In this section, the share of Hf replaced by Zr was sought at which the density of SrHfO3 (I4/mcm) reached 7.45 g/cm³ to within 0.10 g/cm³. The runs were made with PBE in SIESTA. Only the settings 0, 25, 50, 75 and 100 % were open to calculation.

Starting at 25 %, the calculation gave 6.93 g/cm³. The value was too low. Since one run alone did not indicate the direction, a second one followed at 0 %, giving 7.47 g/cm³. It fell within the tolerance, so the search stopped at this point. Between the runs, a value of exactly 7.45 g/cm³ was estimated to lie at about 0.9 %.